Among 13 crystals that contain gallium, the one with a longitudinal speed of sound of 3.6 km/s, within 0.2 km/s, was sought. The longitudinal speed of sound was calculated for one candidate at a time with SG4 in VASP.

Values of the mean nearest-neighbour distance, obtained in earlier calculations, are available for all candidates and are listed below.

| candidate | mean nearest-neighbour distance (Å) |
|---|---|
| Mg2AlGa3O8 (R-3m) | 1.95 |
| Ga3CuP2S2 (P-4m2) | 2.31 |
| Sc2ZnGa (P4/mmm) | 2.87 |
| GaAgHg2Te4 (I-42m) | 2.70 |
| Ga3CuP2Te2 (P-4m2) | 2.43 |
| Mg2Al3GaO8 (R-3m) | 1.93 |
| Ga2In5N7 (R3m) | 2.06 |
| Ga3CuP2Se2 (P-4m2) | 2.36 |
| GaHgSbSe (R3m) | 2.55 |
| MgAlGaO4 (Imma) | 1.94 |
| Ga2TeS2 (I4_1md) | 2.34 |
| Ga2TeSe2 (I4_1md) | 2.45 |
| Al4GaAs3N2 (I-4m2) | 2.21 |

For crystals that contain gallium, earlier results indicate that the longitudinal speed of sound is mostly lower where the mean nearest-neighbour distance is larger. This was taken into account when the candidates were chosen. For Al4GaAs3N2, the first candidate, the calculation gave 6.4 km/s. As the value exceeded the target, GaHgSbSe, whose mean nearest-neighbour distance is larger at 2.55 Å, was calculated next and gave 3.4 km/s. This crystal is thus the one that was looked for, and no further candidates were calculated.